We seek the strain along [001] under uniaxial stress at which Si2GeSnO8 (Pm) has a volume per atom of 9.517 Å³, within 0.004 Å³. The calculations use rigid-ion Morse in LAMMPS 22 Jul 2025. The search is limited to the settings 0, +0.8, +1.6 and +2.4 %.

The search begins at 0 %. This gives 9.458 Å³. The value so far is too low. We know that stretching a crystal usually gives it more volume. The next setting is therefore +0.8 %. It gives 9.486 Å³. A linear estimate puts the target at about +1.69 %. The closest setting we can use is +1.6 %. This yields 9.515 Å³. That lies within the tolerance. The search took three runs.